What biaxial strain in its plane brings the effective hole mass of PbI2 (single layer) to 1.07 mₑ, within 0.01 mₑ? This was settled by calculations with PBEsol, using VASP. No runs can be made at settings other than -1, -0.5, 0, +0.5 and +1 %.

A value of 1.13 mₑ was obtained from the first run, at 0 %.

Too high a value was obtained, and one run does not show which way to go. A second run at -1 % gave 1.07 mₑ. This lies within the tolerance, and the search was stopped after two runs.